The aim is to find, among 12 crystals of space group I2_12_12_1, one with a Young's modulus of 37.13 GPa, within a tolerance of 7.00 GPa. The calculations use PET-OMat-S in UPET 0.3.1 and are done one candidate at a time.

The table below lists the mean nearest-neighbour distance of each candidate, taken from earlier calculations.

```
candidate  mean nearest-neighbour distance (Å)
SiSn                                    2.5239
SiC                                     1.8094
SiGePbC                                 2.1812
ZnSnTeC                                 2.3066
AlGaPN                                  2.0629
MgCdTeSe                                2.6907
MgPbAsP                                 2.6080
SiGe                                    2.4013
CoNi5CuPt                               2.4859
InAgAsCl                                2.5867
MgSnAsP                                 2.5809
ZnGeSbP                                 2.4749
```

Among crystals of space group I2_12_12_1, a larger mean nearest-neighbour distance has mostly gone with a lower Young's modulus in earlier results. We use this to pick the next candidate. Starting with MgPbAsP, we obtain 47.34 GPa. Since the result exceeds the target, the next choice is MgCdTeSe, whose mean nearest-neighbour distance of 2.6907 Å is larger. It yields 37.87 GPa. The search therefore ends with this crystal.